The aim is to find, among 12 crystals of space group R-3m, a crystal whose density is 2.8 g/cm³ to within 0.5 g/cm³. The density was computed with PBEsol in VASP, one candidate at a time. The following table gives the known mean atomic mass of each candidate.

| candidate | mean atomic mass (u) |
|---|---|
| Zn2SeS | 60.45 |
| CsAsF6 | 40.23 |
| Al8C3N4 | 20.53 |
| Rb3Y2P3 | 65.89 |
| LiBiSe2 | 93.47 |
| AlAgSe2 | 73.20 |
| AlW3 | 144.63 |
| TiAlC2 | 24.72 |
| Hf2Ta3N5 | 96.99 |
| SnC | 65.36 |
| Pd2PtSn4 | 126.11 |
| GaInAs2 | 83.60 |

In earlier results for crystals of space group R-3m, the mean atomic mass and the density mostly rise together, so that a higher mean atomic mass goes with a higher density. We use this to pick candidates.

For the first candidate, AlW3, the calculation yields a density of 15.5 g/cm³. This is too high, so the next candidate should have a lower mean atomic mass. We chose TiAlC2, with a mean atomic mass of 24.72 u, which gives 4.2 g/cm³. The value lies above the target. A crystal with a lower mean atomic mass is therefore next: Al8C3N4, whose mean atomic mass is 20.53 u. It gives 3.1 g/cm³. This crystal therefore meets the requirement, and no further candidates need to be calculated.